Which of these 8 crystals of space group P4/mmm that contain nitrogen has a Fermi velocity of 7.845 ×10⁵ m/s, within 0.100 ×10⁵ m/s? We calculate the Fermi velocity one candidate at a time with RPBE in SIESTA. Here is the volume per atom of each candidate, as found in earlier calculations.

```
candidate  volume per atom (Å³)
TiNbN2                   10.467
NbMoN2                   10.700
HfNbN2                   11.505
ZrTiN2                   11.225
TiMoN2                   10.086
HfTiN2                   11.016
HfTiCN                   11.419
HfSiCN                   11.601
```

We can use what is known for crystals of space group P4/mmm that contain nitrogen. In earlier results, those with a larger volume per atom mostly had a higher Fermi velocity, so that is how we pick. Starting with NbMoN2, we get 5.321 ×10⁵ m/s. Since that is too low, we choose HfSiCN, with a larger volume per atom of 11.601 Å³, and obtain 7.795 ×10⁵ m/s. That matches the target 7.845 ×10⁵ m/s within the tolerance, so this is the crystal we wanted.